Among 9 crystals with the Heusler structure that contain copper, one with an elastic constant C11 of 182.20 GPa, within 4.00 GPa, is to be found. Candidates are calculated one at a time with PBE in GPAW 26.7.0.

The candidates and their formation energy, taken from earlier calculations:

```
candidate	formation energy (eV/atom)
CuHg2Sn	0.28
ZrCu2Hg	-0.15
ZrCdCu2	-0.18
CuRh2Sn	-0.33
ZrAlCu2	-0.37
Al2CoCu	-0.36
CuAg2Sn	0.10
ZrCu2Ag	-0.10
ZrCu2Au	-0.29
```

Earlier results for crystals with the Heusler structure that contain copper show that those with a higher formation energy mostly have a lower elastic constant C11. This was used to guide the choice.

The first candidate is ZrCdCu2, with an elastic constant C11 of 154.17 GPa. The value lies below the target. A lower formation energy is therefore sought, and ZrCu2Au, at -0.29 eV/atom, gives 159.72 GPa. Too low. Next comes Al2CoCu, whose formation energy is lower (-0.36 eV/atom). Result: 184.95 GPa. This crystal meets the target. The search was completed in three runs.